## Selecting from crystals that contain boron by band gap

Which of 10 crystals that contain boron has a band gap of 1.09 eV, within 0.03 eV? We answer this by calculating the band gap with mBJ in VASP 6.6.1, one candidate after the other. The crystal structures were relaxed beforehand with HSE06, a different method from the one used for these values. For every candidate, the mean atomic mass is known beforehand and given below.

```
candidate    structure  mean atomic mass (u)
Mg3BN3          P4/mmm                  18.0
B2SbAs           P-4m2                  54.6
BP         zinc blende                  20.9
B4AsP3              Cm                  26.4
BP            wurtzite                  20.9
BAs        zinc blende                  42.9
BAs           wurtzite                  42.9
InB4Sb4P           I-4                  67.6
B4As3P              Cm                  37.4
B2AsP               Cm                  31.9
```

Earlier results for crystals that contain boron show that those with a higher mean atomic mass mostly have a smaller band gap. This guides which candidate to try next.

1. Our first calculation, for BAs (wurtzite), gives a band gap of 1.70 eV.
2. The target lies below this result, so the search continues with InB4Sb4P, which has a higher mean atomic mass of 67.6 u. It yields 1.11 eV.

This crystal therefore meets the target of 1.09 eV, and the search is complete after two runs.